Picking out one of the crystals that contain barium by its formation energy

Using VASP with PBE, I went through 14 crystals that contain barium one at a time to find one with a formation energy of -1.3598 eV/atom, within 0.1000 eV/atom.

The table lists the mean nearest-neighbour distance of each candidate, known from previous calculations.

```
candidate,mean nearest-neighbour distance (Å)
BaSr7Zn4S12 (Pm),2.58
BaCoSnSe4 (I-4),2.59
BaCd3Te4 (Pm-3m),3.24
BaCo2P2O8 (R-3),1.74
Ba2SbI (P4/mmm),3.51
Ba2InBi (Amm2),3.43
BaHfAl2O6 (P4/mmm),2.01
BaSrCuO3 (C2/m),2.20
Cs2BaZrS4 (P-3m1),3.00
BaSr3Sc2Nb2O12 (P4mm),2.16
Ba2TiPbO6 (Fm-3m),2.20
BaFeSbF (P4/nmm),2.63
Cs2BaPbCl6 (P4/mmm),3.14
BaTiF6 (R-3),1.98
```

For crystals that contain barium, previous results show the formation energy is mostly higher where the mean nearest-neighbour distance is larger. We use this to pick the next candidate.

I started with BaCd3Te4, which gives a formation energy of -0.4842 eV/atom. Too high. Going to a smaller mean nearest-neighbour distance, I picked BaFeSbF (2.63 Å), which gives -1.6298 eV/atom. The result is below the target, so the next candidate should have a larger mean nearest-neighbour distance. Cs2BaZrS4 has 3.00 Å and comes out at -1.2968 eV/atom. This result fits, so this crystal is the answer and the search ends.